The aim is to find the pressure at which the change in volume per atom of Ga3InBiAs3 (Amm2) equals −5.7 % to within 0.3 %. I use SevenNet-0 calculations carried out with SevenNet. Calculations were feasible at 1, 2, 3 and 4 GPa and at no other setting.

A first calculation at 2 GPa results in −3.9 %. The value lies above the target. With only one point I cannot tell the direction, so I try 4 GPa next and obtain −7.2 %. From a linear estimate based on the last two runs, I expect the target near 3.1 GPa. I run the closest available setting, 3 GPa, and obtain −5.6 %. The result agrees with −5.7 % within the tolerance, which concluded the search. In total I made three runs.

For completeness, I list every run in the sequence in which it was carried out.

```
pressure (GPa)  change in volume (%)
2                               −3.9
4                               −7.2
3                               −5.6
```